For SiC (zinc blende), the thickness of a hydrogen-capped film with (110) faces is sought at which its ionisation energy comes to 5.254 eV, within 0.007 eV, by means of PBE calculations performed with Quantum ESPRESSO. Calculations are available only at 4.6, 6.2, 7.7 and 9.3 Å, so the answer can be given only in terms of these settings.

The first run, at 6.2 Å, gives 5.175 eV. This is too low, and a single run does not show in which direction the setting should move, so a second run is made at 9.3 Å, giving 5.105 eV. The direction of the last step was wrong, and the search accordingly moves to 4.6 Å, on the other side, where the result is 5.255 eV. The result is thus within the tolerance, which concludes the search after three runs.